# Tuning the band gap of Cs2AgBiBr6 (Fm-3m) by isotropic strain

For Cs2AgBiBr6 (Fm-3m), the isotropic strain that gives a band gap of 1.02 eV, within 0.01 eV, is sought with PBEsol calculations in the unnamed code. Runs can be made at -3, -2.25, -1.5, -0.75 and 0 % and at no other settings.

The first run, at −2.25 %, gives 0.97 eV. One run cannot tell which way raises the value. A run at −0.75 % gives 1.06 eV. On a straight line through the last two points, the target lies at about −1.42 %. A run at the nearest setting, −1.5 %, gives 1.02 eV. This is within tolerance of the target, 1.02 eV, and the search ends after three runs.